## A worked example: share of Se replaced by S and the mean nearest-neighbour distance of Se (P3_121)

The task is to find the share of Se replaced by S at which Se (P3_121) has a mean nearest-neighbour distance of 2.10 Å. A result within 0.02 Å counts. We use PBE+D3(BJ) in GPAW 26.7.0. We can only run the calculation at a fixed set of settings. These are 0, 33.3, 66.7, 75 and 100 %.

First try: 66.7 %. This gives 2.14 Å.
We are too high, and one point says nothing about the slope. Next we run at 33.3 %, and get 2.27 Å.
From a straight line through the last two results, we expect the target near 77.0 %. The nearest setting on offer is 75 %. There we get 2.13 Å.
We moved toward the target but stopped short. The next run is at 100 %, further on. The result is 2.09 Å.
This is close enough to the target of 2.10 Å. We stop here.